We want the density of NaCuS (P4/nmm) to come to 3.875 g/cm³, give or take 0.007 g/cm³, by changing the biaxial strain in the (001) plane. Each run is a calculation with PBEsol in GPAW. Only the following settings are available for runs: 0, +1, +2 and +3 %.

Starting at 0 %, we find 4.006 g/cm³. Because stretching a crystal usually lowers its density, a result that is too high points toward +2 %. Running at +2 %, we obtain 3.917 g/cm³.

From a straight line through the last two points we estimate +2.9 %. The closest setting available is +3 %, giving 3.875 g/cm³. This result is close enough to the target of 3.875 g/cm³, and we stop here after three runs.